# Finding the pressure that gives Ba (bcc) a chosen lattice parameter a

We want to find the pressure at which Ba (bcc) has a lattice parameter a of 4.423 Å, with a tolerance of 0.030 Å. To do this, we run revTPSS calculations in VASP 6.6.1 at several settings. The available settings are 0, 1.5, 3, 4.5 and 6 GPa. Any answer therefore has to be one of these values.

We begin at 0 GPa and obtain 4.973 Å. The result so far is too high. Since pressure usually shortens the lattice parameters, the next setting should lie on the side that corrects this, so we ran 1.5 GPa, which gave 4.748 Å. From a linear estimate based on the last two runs, about 3.7 GPa should reach the target. The closest setting available is 3 GPa, giving 4.584 Å. The last two runs define a straight line, and it meets the target at about 4.5 GPa. Since 4.5 GPa is the nearest setting we can use, we run there and find 4.428 Å. The value is within the tolerance, which completes the search after four runs.